Using r2SCAN in VASP, we searched for the thickness of a hydrogen-capped film with (100) faces at which Ge (P4_32_12) has an ionisation energy of 5.349 eV, within 0.020 eV. Only 5.9, 8.9, 11.9 and 14.8 Å are available as settings for the runs.

The run at 11.9 Å gives 5.081 eV. The value is too low, and one run does not show which way to go. A run at 5.9 Å gives 5.352 eV. The target was 5.349 eV, and this result is within the tolerance. The search ended after two runs.